Question: at which strain along [11-20] under uniaxial stress does the volume per atom of Ga2Cd3O6 (R3m) reach 13.919 Å³, within 0.005 Å³? Calculations with PBE in SIESTA 5.4.2 are used to answer it. Runs are available only at -3, -1.5, 0, +1.5 and +3 %.

At 0 %, the starting point, the result is 13.869 Å³. At this stage the value is too low. Given that stretching a crystal usually gives it more volume, +1.5 % is the setting to try. It returns 13.895 Å³. Drawing a straight line through the last two results puts the target near +2.9 %. At +3 %, the nearest setting available, the result is 13.919 Å³. This lies within tolerance of the target of 13.919 Å³, and the search ends after three runs.